Adjusting the pressure to reach a set lattice parameter b in Hf3N2O3 (Cmcm)

The aim was to find the pressure for which Hf3N2O3 (Cmcm) has a lattice parameter b of 10.4913 Å, to a tolerance of 0.0080 Å. Calculations were carried out with PET-OMat-S in UPET 0.3.1. Runs are available at 0, 2, 4, 6 and 8 GPa and at no other settings.

The search started at 0 GPa, where the value obtained was 10.5315 Å.

It is known that pressure usually shortens the lattice parameters. With the current value too high, the search moved to 4 GPa, where the result was 10.4534 Å.

From a linear estimate through the last two runs, the target should be reached at roughly 2.1 GPa. At 2 GPa, the closest accessible setting, the value was 10.4916 Å.

With this value inside the tolerance, the search was concluded.

For reference, the runs described above are summarised below in chronological order.

```
pressure (GPa)    b (Å)
0               10.5315
4               10.4534
2               10.4916
```